Problem: which of the 11 crystals of four elements has a mean nearest-neighbour distance of 3.104 Å, to within 0.030 Å? The mean nearest-neighbour distance is calculated with rev-vdW-DF2 in VASP, one candidate at a time. The table gives the known mean atomic mass of each candidate.

| candidate | mean atomic mass (u) |
|---|---|
| HfPtTeSe3 (Pm) | 123 |
| Ge8TeSe3S4 (Cm) | 67 |
| Zn2Cu3Ge3O8 (P4mm) | 42 |
| SrZrAg2Sn2 (R3m) | 105 |
| Hg3SnTeSe3 (P4mm) | 136 |
| ZrHfSn2S8 (Pm) | 64 |
| Ge2BiSbTe5 (P3m1) | 124 |
| Ge8TeSe5S2 (Pm) | 73 |
| SnBiSbTe4 (R3m) | 137 |
| In3CuAg2Au9 (P3m1) | 160 |
| Ni2Pd2SiGe (P4mm) | 72 |

Earlier results suggest that, for crystals of four elements, a higher mean atomic mass usually comes with a larger mean nearest-neighbour distance, so we choose accordingly.

Candidate 1 is Ge8TeSe3S4, with a mean nearest-neighbour distance of 2.497 Å. The result is too low, so a crystal with a higher mean atomic mass comes next: SnBiSbTe4, with a mean atomic mass of 137 u. It gives 3.103 Å. That is close enough to the target, so this crystal is the answer.